# A search among crystals of two elements for a target mean nearest-neighbour distance

The question considered here is which of 8 crystals of two elements reaches a mean nearest-neighbour distance of 3.170 Å to within 0.060 Å. Calculations in VASP with r2SCAN address it, candidate by candidate. For all candidates, the mean atomic mass is known in advance and is given below.

| candidate | mean atomic mass (u) |
|---|---|
| NaHg (R-3m) | 111.79 |
| MgPd (CsCl type) | 65.36 |
| InC (P6_3/mmc) | 63.42 |
| SiO2 (P4_12_12) | 20.03 |
| SiO2 (I4_1/amd) | 20.03 |
| SiO2 (P4_2/mnm) | 20.03 |
| LiZr (P4/nmm) | 49.08 |
| PrMg2 (I4_1/amd) | 63.17 |

In selecting candidates, use is made of the observation, based on earlier results for crystals of two elements, that a higher mean atomic mass is mostly associated with a larger mean nearest-neighbour distance. Starting with MgPd, the calculated mean nearest-neighbour distance is 2.732 Å. This value is too low, so a crystal with a higher mean atomic mass is considered next: NaHg, whose mean atomic mass is 111.79 u. It gives 3.177 Å. This crystal is therefore the one that was sought, and the search ends after two runs.